Search for the biaxial strain in the (001) plane that gives Li4ZrTiSi2O10 (P4mm) a target effective hole mass

At which biaxial strain in the (001) plane does Li4ZrTiSi2O10 (P4mm) have an effective hole mass of 1.59 mₑ? A deviation of up to 0.01 mₑ is accepted. The search uses PBEsol calculations run in VASP. Calculations can be performed at -2.4, -1.2, 0, +1.2 and +2.4 % and at no other setting.

The search starts at 0 %. The result is 1.52 mₑ. The value falls short of the target. One result does not fix the direction. A second run at +2.4 % yields 1.49 mₑ. The last change made things worse. The next setting, -2.4 %, lies in the opposite direction. It gives 1.59 mₑ. The condition is fulfilled. No further runs are needed.